Target formation energy among crystals that contain molybdenum

Among 10 crystals that contain molybdenum, we look for one with a formation energy of -0.52 eV/atom within 0.09 eV/atom. The formation energy is calculated for one candidate at a time with PBEsol in VASP 6.6.1. Previous calculations give the mean nearest-neighbour distance of all candidates. They are shown in the following table.

| candidate | structure | mean nearest-neighbour distance (Å) |
|---|---|---|
| HfMoO5 | C2/m | 1.8752 |
| Ti2NbMoS8 | C2/m | 2.4106 |
| Ti3MoSi4 | Pmmm | 2.5614 |
| HfTaMo4 | Cmmm | 2.7283 |
| Zr2MoN3 | Immm | 2.2165 |
| Nb2VMoO6 | R3 | 2.0199 |
| Ga7Mo | Fm-3m | 2.8226 |
| CrMo5N6 | C2/m | 2.1069 |
| Nb7Mo | Pm-3 | 2.6468 |
| VMo3N4 | P6_3/mmc | 2.1164 |

For crystals that contain molybdenum, earlier results link the mean nearest-neighbour distance to the formation energy. Those with a larger mean nearest-neighbour distance mostly have a higher formation energy. The search makes use of this trend.

The search starts with Nb2VMoO6, which gives -2.23 eV/atom. The value lies below the target. The next choice is Ti3MoSi4, with a larger mean nearest-neighbour distance of 2.5614 Å. It gives -0.51 eV/atom. This crystal meets the target within the tolerance. The search is complete.